Here we search for the pressure that gives MgO (rock salt) a mean nearest-neighbour distance of 2.0844 Å, with a tolerance of 0.0040 Å, by running PBEsol calculations in the unnamed plane-wave code. Runs are available at 0, 5, 10 and 20 GPa and at no other settings.

Starting at 20 GPa, the calculation returns 2.0361 Å. The result is too low, and pressure usually brings the atoms closer together. Following that, we choose 10 GPa for the next run and obtain 2.0677 Å. A straight line through the last two runs reaches the target at about 4.7 GPa. The nearest available setting is 5 GPa, which gives 2.0862 Å. That result is close enough to 2.0844 Å, and we can stop.